In this exercise, the minimum direct gap of 16 crystals of space group Pc is calculated candidate by candidate with PBEsol in GPAW, until one is found at 0.82 eV within 0.10 eV.

We begin from the values of formation energy found in earlier calculations, which are given for each candidate in the table.

```
candidate    formation energy (eV/atom)
BaHg2Si2Se7                       -0.58
Li2MgSnS4                         -1.07
ZrHfS4                            -1.53
HfGeO4                            -2.62
ZnPdP4                            -0.25
AlGaAg2Te4                        -0.26
Li2AlGaTe4                        -0.62
ZrTiO4                            -3.31
ZrSnO4                            -2.62
LuTaO4                            -3.24
MgZnSi2N4                         -1.07
CdPdP4                            -0.18
Li2ZnSnS4                         -0.92
HfWN2O2                           -1.82
Zn2GeSnN4                         -0.16
Na2AlGaTe4                        -0.58
```

Earlier results for crystals of space group Pc show that those with a higher formation energy mostly have a smaller minimum direct gap. This guides the choice of the next candidate.

We begin with Li2AlGaTe4, for which the calculation gives 1.82 eV.

This is too high, so a crystal with a higher formation energy is taken next: Zn2GeSnN4, with a formation energy of -0.16 eV/atom. It gives 0.79 eV.

The value is within the tolerance of the target, and this crystal is the one sought.